We are looking for a crystal among 10 crystals of space group P4/mmm that contain chlorine whose Young's modulus is 47.7 GPa to within 1.0 GPa. The Young's modulus is calculated for one candidate after another, using PET-MAD-S 1.6 in UPET. We begin with what earlier calculations tell us: the volume per atom of every candidate, shown in the table below.

```
candidate    volume per atom (Å³)
K5ICl4                      33.37
NaAgCl2                     21.81
CsScBr2Cl                   30.38
Rb2ClF                      30.47
NaLiCl2                     19.63
Cs4TiSnCl12                 31.15
Cs2YAgCl6                   31.99
CsSnBrCl2                   36.19
NaInICl                     34.41
Rb5ICl4                     37.94
```

A useful guide here comes from earlier results for crystals of space group P4/mmm that contain chlorine. In these, a larger volume per atom is mostly found together with a lower Young's modulus, and we chose candidates accordingly.

The calculation for Cs4TiSnCl12, the first candidate, gives 15.4 GPa. The result is below the target. Following the rule of thumb, we turn to a smaller volume per atom and try NaLiCl2 (19.63 Å³), which gives 47.4 GPa. This crystal fulfils the target of 47.7 GPa. It is the one we were looking for, found after two runs.